Screening crystals of space group R3m for a given elastic constant C12

To find which of 10 crystals of space group R3m has an elastic constant C12 of 46 GPa within 1 GPa, we run PBEsol calculations in VASP 6.6.1, one candidate at a time.

Each candidate's mean nearest-neighbour distance has been calculated before, and the values are gathered here.

```
candidate	mean nearest-neighbour distance (Å)
TiMoN	2.068
GaHgSbS	2.465
CdTe	2.811
AlBP2	2.076
MgCdSe2	2.588
MgHgS2	2.474
In5As3P2	2.587
AgNO3	1.529
GaHgSbSe	2.557
InBAsP	2.141
```

Earlier results for crystals of space group R3m show that those with a larger mean nearest-neighbour distance mostly have a lower elastic constant C12, which helps guide the choice here.

The first candidate is TiMoN, with an elastic constant C12 of 132 GPa. With the result above the target, we try CdTe, whose mean nearest-neighbour distance of 2.811 Å is larger. Its result is 34 GPa. A straight line through the last two results puts the target at a mean nearest-neighbour distance of about 2.720 Å. Of the remaining candidates, MgCdSe2 (2.588 Å) comes closest, and it gives 40 GPa. From a linear estimate based on the last two results, the target lies at a mean nearest-neighbour distance of about 2.365 Å. Among those left, GaHgSbS is nearest (2.465 Å) and gives 34 GPa. Against the rule of thumb, the result for GaHgSbS moved away from the target, so the mean nearest-neighbour distance is clearly not all that counts. The search continues. With the result below the target, we try InBAsP, whose mean nearest-neighbour distance of 2.141 Å is smaller. Its result is 45 GPa. That makes it the crystal the search was after, and it ends after five runs.